The question is which biaxial strain in the (0001) plane gives Ru3SiGe4 (P3m1) a volume per atom of 17.19 Å³, to within 0.02 Å³. I answered it with PBEsol calculations in Quantum ESPRESSO. Runs are only available at -2.25, -1.5, -0.75 and 0 %.

Starting at −2.25 %: 17.05 Å³. Stretching a crystal usually gives it more volume. With the current value too low, that points to −0.75 %, and the run there gives 17.32 Å³. A straight line through the last two runs reaches the target at about −1.47 %. The nearest available setting is −1.5 %, which gives 17.18 Å³. Close enough to 17.19 Å³, so that ends the search after three runs.